The question addressed here is what biaxial strain in the (010) plane gives Bi3SbTe4Se2 (Pm) a mean nearest-neighbour distance of 3.029 Å, allowing a deviation of 0.002 Å. It is answered by calculations with rev-vdW-DF2 in VASP. The available settings are limited to -2, -1, 0, +1 and +2 %.

Starting at 0 %, the calculation returns 3.042 Å.

The result up to this point is too high. Given that stretching a crystal usually moves its atoms apart, the setting -2 % is taken next, and it gives 3.022 Å.

A straight line through the last two runs reaches the target at about -1.3 %. The nearest available setting, -1 %, gives 3.034 Å.

Between the adjacent settings -2 % and -1 %, the results bracket the target of 3.029 Å, yet both lie outside the tolerance. The best available choice is therefore -1 %, which gives 3.034 Å. By linear interpolation, the target corresponds to about -1.4 %.